## Control of the lattice parameter b of Zn2Cd3Se2S3 (Cm) by share of Se replaced by Te

We sought the share of Se replaced by Te at which the lattice parameter b of Zn2Cd3Se2S3 (Cm) reaches 7.127 Å, within 0.008 Å, using PBEsol calculations in VASP. Calculations are available only at 0, 25, 50, 75 and 100 %.

We started at 50 % and obtained 7.054 Å. The value was too low, but one run cannot show the direction. We therefore ran a second calculation at 75 % and obtained 7.093 Å. From the last two runs, a linear estimate puts the target at about 97 %. The run at the nearest setting, 100 %, yielded 7.129 Å. This lies within the tolerance of the target value. No further runs are needed.

The runs described in this section are listed below in the order of execution.

<table>
<tr><th>share replaced (%)</th><th>b (Å)</th></tr>
<tr><td>50</td><td>7.054</td></tr>
<tr><td>75</td><td>7.093</td></tr>
<tr><td>100</td><td>7.129</td></tr>
</table>